**Determination of the biaxial strain in the (001) plane at which MnCoNi6 (P4/mmm) attains a target volume per atom**

We searched for the biaxial strain in the (001) plane that brought the volume per atom of MnCoNi6 (P4/mmm) to 10.97 Å³, within 0.01 Å³, using SevenNet-0 calculations performed with SevenNet. The grid of settings comprised -1.6, -0.8, 0, +0.8 and +1.6 % only.

Starting at 0 %, we obtained 11.03 Å³. The result was too high. It is known that stretching a crystal usually gives it more volume. The search therefore moved to −1.6 %, and this run gave 10.90 Å³. According to a linear estimate based on the last two runs, the target lay at about −0.74 %. The next run was therefore made at −0.8 %, giving 10.97 Å³. This lay close enough to the target of 10.97 Å³, and the search stopped after three runs.